The question is which of 9 crystals of space group Cmmm that contain oxygen has an effective electron mass of 0.87 mₑ, within 0.02 mₑ. I calculated the effective electron mass one candidate at a time with LDA in GPAW 26.7.0. Before these calculations, the geometries had already been relaxed with PBE.

From earlier calculations I already had the minimum direct gap of each candidate:

```
candidate  minimum direct gap (eV)
ZrGeO4                        1.13
SiGeSn2O8                     1.01
NbGaO4                        1.47
Zr2SiGeO8                     1.10
SiGe3O8                       1.76
GeTeO4                        1.53
Hf2SiGeO8                     1.36
HfGeO4                        1.32
YNbO4                         2.31
```

Earlier results for crystals of space group Cmmm that contain oxygen suggest that the effective electron mass is mostly larger when the minimum direct gap is larger. That guided my choice. I began with Zr2SiGeO8. Its effective electron mass comes out at 0.42 mₑ. The value is too low, so SiGe3O8 is tried next for its larger minimum direct gap of 1.76 eV. It gives 0.26 mₑ. That result for SiGe3O8 goes against the trend, so the minimum direct gap alone doesn't decide it. I continued from this point. To bring the value up, YNbO4 is chosen for its larger minimum direct gap (2.31 eV). Result: 0.87 mₑ. So this is the crystal I was looking for.